Setting the density of SiGe5Sn2 (I-42m) through the biaxial strain in the (001) plane

At which biaxial strain in the (001) plane does the density of SiGe5Sn2 (I-42m) reach 5.14 g/cm³, within 0.01 g/cm³? We answer this with PET-OMAD-S calculations in UPET. Calculations can be done at -2, -1, 0, +1 and +2 % only.

The search begins at 0 %, which gives 5.19 g/cm³. The value so far is too high. Since stretching a crystal usually lowers its density, the next setting is +1 %. It gives 5.14 g/cm³. The result meets the target of 5.14 g/cm³ within the tolerance. The search ends after two runs.